This search looks for the biaxial strain in the (110) plane that brings the density of MnGa4 (Im-3m) to 6.314 g/cm³ within 0.010 g/cm³. All runs use r2SCAN in the unnamed code. The available settings were limited to -1, 0, +1 and +2 %.

With the setting at 0 %, the first result is 6.497 g/cm³. With the value too high, the choice of the next setting follows from the fact that stretching a crystal usually lowers its density. It is +2 %, with a result of 6.313 g/cm³. That result lies close enough to 6.314 g/cm³, so no further run is needed.